Choice of share of Co replaced by Ni for a required lattice parameter c in Ta2Co (I4/mcm)

The lattice parameter c of Ta2Co (I4/mcm) depends on the share of Co replaced by Ni. Target: 4.937 Å, tolerance 0.002 Å. Each run is an EAM calculation in LAMMPS. Runs are possible at 0, 25, 50, 75 and 100 % only.

At 25 %, the first calculation gives 4.946 Å. Too high. The direction is not yet known. A probe at 75 % gives 4.925 Å. A linear estimate puts the target near 46 %. The run at 50 %, the nearest available, gives 4.936 Å. This falls within the tolerance, and the search is done.